I have 13 crystals that contain scandium to choose from and want one with a net spin moment per atom of 0.21 μB, within 0.03 μB. The net spin moment per atom is calculated with PBEsol in VASP, candidate by candidate. For each candidate, the density of states near the Fermi level is known from earlier calculations and is given here.

\begin{tabular}{lr}
\hline
candidate & DOS within 0.2 eV of the Fermi level (states/eV per atom) \\
\hline
ErScGaAu (F-43m) & 1.758 \\
Sc2FeRuO6 (C2/m) & 0.618 \\
ScInNiO4 (I4mm) & 0.265 \\
Sc2RuBiO6 (R3) & 0.457 \\
BaSc2FeO6 (R-3) & 0.544 \\
ScTaFeRu (P4mm) & 0.365 \\
ScFeGe (P-62m) & 1.074 \\
ScFe3B2 (P6/mmm) & 0.806 \\
HoScSb2 (R-3m) & 4.549 \\
ScNi5 (P6/mmm) & 1.038 \\
CaScFe4 (F-43m) & 0.851 \\
KScCo2O6 (P4/mmm) & 0.471 \\
Sc2AlCo (P4/mmm) & 0.528 \\
\hline
\end{tabular}

For crystals that contain scandium, earlier results suggest that the net spin moment per atom is mostly larger where the density of states near the Fermi level is higher. I let this guide the search. First I calculate ScFe3B2, which gives 0.51 μB. To bring the value down, I go to a crystal with a lower density of states near the Fermi level: ScInNiO4 (0.265 states/eV per atom). It gives 0.07 μB. If I draw a straight line through the last two results, the target falls at a density of states near the Fermi level of about 0.437 states/eV per atom. The closest remaining candidate is Sc2RuBiO6, at 0.457 states/eV per atom, and it yields 0.10 μB. Since the value is too low, I choose a crystal with a higher density of states near the Fermi level, namely BaSc2FeO6 at 0.544 states/eV per atom. Its result is 0.20 μB. That matches the target of 0.21 μB, and I stop after four runs.